The question here is at which biaxial strain in the (001) plane the maximum zone-centre phonon frequency without LO shift of Li3SbO4 (I4/mmm) reaches 710.6 cm⁻¹, within 0.6 cm⁻¹. Calculations with PBEsol in VASP answer it. One thing to be aware of is that the setting cannot be varied freely. Runs are possible at 0, +0.8, +1.6 and +2.4 % and at no other values.

The first run, at 0 %, gives 702.4 cm⁻¹. Starting at an extreme setting has a useful consequence here: the value was too low, so every remaining candidate lies on the same side. The next run used +0.8 % and returned 705.6 cm⁻¹.

The last two points, joined by a straight line, hit the target at about +2.05 %. The nearest setting to that is +2.4 %, which comes out at 711.7 cm⁻¹. The results at +0.8 % and +2.4 % bracket the target. A run at +1.6 %, between them, gives 708.7 cm⁻¹. Between +1.6 % and +2.4 % there is no setting left to try, and neither result is within the tolerance of the target. The target, 710.6 cm⁻¹, lies between them. The nearest result is that of +2.4 %, 711.7 cm⁻¹, and a linear interpolation puts the crossing at about +2.11 %.